Using share of Al replaced by Ga to adjust the lattice parameter a of AlAgO2 (R-3m)

Our task is to find the share of Al replaced by Ga that brings the lattice parameter a of AlAgO2 (R-3m) to 2.962 Å, within 0.005 Å. Each trial is a calculation with MACE-MPA-0, run in MACE. The choice is restricted. Runs are possible at 0, 33.3, 66.7 and 100 %, and not at values in between.

At 66.7 %, the starting point, the value comes out as 3.001 Å. That is too high. One run does not show which way to go, so a second run follows at 0 %. It gives 2.928 Å. Following the straight line through the last two runs leads to about 31 %. So the next run is at 33.3 %, which yields 2.964 Å. This meets the target of 2.962 Å within the tolerance. The search took three runs.